## The lattice parameter a of Mg (hcp) as a function of share of Mg replaced by Zn

For Mg (hcp) I wanted the share of Mg replaced by Zn at which the lattice parameter a reaches 3.187 Å, within 0.020 Å. I searched for it with r2SCAN calculations in the unnamed plane-wave code. The settings are limited to 0, 12.5, 75 and 100 %, so any run has to use one of them.

The first run, at 12.5 %, gave 3.119 Å.

The result lies below the target, but one run says nothing about the direction, so I added a run at 100 %. That gave 2.652 Å.

This took the value further from the target. I went the other way, to 0 %, and got 3.178 Å.

Since this lies within the tolerance, no further runs were needed. The search took three runs in total.